**Tuning the mean nearest-neighbour distance of Ag (hcp) by biaxial strain in the (0001) plane**

For Ag (hcp), which biaxial strain in the (0001) plane gives a mean nearest-neighbour distance of 2.8237 Å within 0.0050 Å? Calculations with EAM in LAMMPS decide. The admissible settings are -3.6, -2.4, -1.2 and 0 %, and no others.

Starting at -3.6 %: 2.7883 Å. It is known that stretching a crystal usually moves its atoms apart. With the value too low, the search moves to -2.4 %, which gives 2.8230 Å. That meets the target of 2.8237 Å within the tolerance, so no further run is needed.